## Searching over the biaxial strain in the (0001) plane to reach a target birefringence for MgAl2O4 (R3m)

In this example we wanted to know at which biaxial strain in the (0001) plane the birefringence of MgAl2O4 (R3m) reached -0.007, within 0.001. We answered this with PBE calculations in VASP 6.6.1. We restricted ourselves to -1.5, -1, -0.5 and 0 %, because no calculations could be carried out at any other setting.

We began with a run at -0.5 %, which gave -0.003.
We were above the target and did not yet know the direction, so we tested -1.5 %. The result was 0.006.
We drew a straight line through the last two results. It crossed the target at about -0.06 %, so we ran the nearest available setting, 0 %, and got -0.007.
The value lay within the tolerance, and the search was complete after three runs.